At which biaxial strain in the (001) plane does the density of Zn2GaPN4 (I-4) reach 5.619 g/cm³, within 0.009 g/cm³? We answer this with PBEsol calculations in VASP. Only 0, +1, +2 and +3 % can be chosen as settings for a run.

The starting run at +1 % comes out at 5.601 g/cm³. At this point the value is too low. Recall that stretching a crystal usually lowers its density. Following this, we move to 0 %, which gives 5.648 g/cm³. Neither 0 % nor +1 % comes within the tolerance, although the target of 5.619 g/cm³ lies between their results. The closest is +1 %, with 5.601 g/cm³. A straight line between the two results reaches 5.619 g/cm³ at about +0.6 %.